A target elastic constant C44 for TiB2 (P6/mmm): search over the share of Ti replaced by Hf

The share of Ti replaced by Hf is sought at which the elastic constant C44 of TiB2 (P6/mmm) reaches 224.67 GPa, within 0.90 GPa. This is answered by calculations with PET-OMAD-S in UPET. Available settings: 0, 25, 75 and 100 %. No other settings can be run.

The starting point is 0 %. There, 238.84 GPa is found. Too high a value was returned by the first run. That run had been made at an extreme setting. For this reason the remaining candidates all lie on one side, and 25 % is taken next. The result is 229.32 GPa.

The last change helped, but not enough. So the search goes further, to 100 %. There, 221.11 GPa is found. From a linear estimate, the target is expected near 67 %. So 75 % is used, as the closest setting. The result is 224.19 GPa. This lies within the tolerance of the target. The search is finished after four runs.